# Setting the volume per atom of MgZnCdO3 (Cm) by adjusting the biaxial strain in the (001) plane

The aim is to find the biaxial strain in the (001) plane at which the volume per atom of MgZnCdO3 (Cm) equals 13.03 Å³ to within 0.01 Å³. I use LDA calculations carried out with CP2K 2026.2. Calculations were feasible at 0, +0.5, +1 and +1.5 % and at no other setting.

At 0 %, the first calculation yields 12.94 Å³. At this point my result was too low. It is known that stretching a crystal usually gives it more volume, so the next setting I chose was +0.5 %, and it yielded 12.98 Å³.

Following a straight line through the last two runs, the target should lie near +1.12 %. The nearest available setting, +1 %, gives 13.03 Å³. This matches the target of 13.03 Å³ within the tolerance, so I stopped the search after three runs.